Finding the biaxial strain in the (0001) plane that gives PtSn (NiAs type) a target density of states near the Fermi level

The aim of this search is to find the biaxial strain in the (0001) plane at which the density of states near the Fermi level of PtSn (NiAs type) reaches 0.501 states/eV per atom, within 0.005 states/eV per atom. Each run is an optB88-vdW calculation in VASP 6.6.1. Runs are available only at the following settings: -3.6, -2.4, -1.2 and 0 %.

A first run is made at -2.4 %. It gives 0.437 states/eV per atom. The value is too low. Since one run alone does not tell which direction raises it, a second run follows at -3.6 %, giving 0.501 states/eV per atom. With this result inside the tolerance, the workflow stops, having used two runs in total.